# Finding the strain along [010] under uniaxial stress at which Al4SbAsP2 (Pmm2) reaches a wanted minimum direct gap

We look for the strain along [010] under uniaxial stress at which Al4SbAsP2 (Pmm2) has a minimum direct gap of 0.69 eV (to within 0.01 eV), using LDA in GPAW 26.7.0. Runs can be performed at -2, -1, 0, +1 and +2 %, but not at any intermediate setting.

We start at 0 %, which gives 0.65 eV. The result falls short of the target, and with one point the direction is unclear. At +2 % we obtain 0.54 eV. Drawing a straight line through the latest two points puts the target near -0.7 %. At -1 %, the closest setting, the result is 0.69 eV. That result meets the target of 0.69 eV within the tolerance, and we stop after three runs.